At which share of Ta replaced by Hf does the density of TaSi3C4 (P3m1) come to 5.527 g/cm³? The answer is found by calculations with PBE in VASP 6.6.1. A deviation of up to 0.010 g/cm³ is accepted. Only the settings 0, 33.3, 66.7 and 100 % are available for runs.

The search starts at 0 %. The result is 5.676 g/cm³. The first run used the setting at one end of the range, and its value is too high. Only settings on one side of it remain. The next run uses 33.3 %. It gives 5.599 g/cm³. The last two results define a straight line. This line meets the target at about 64 %. The next run uses the nearest setting, 66.7 %, and gives 5.528 g/cm³. The result is close enough to the target. The search finishes after three runs.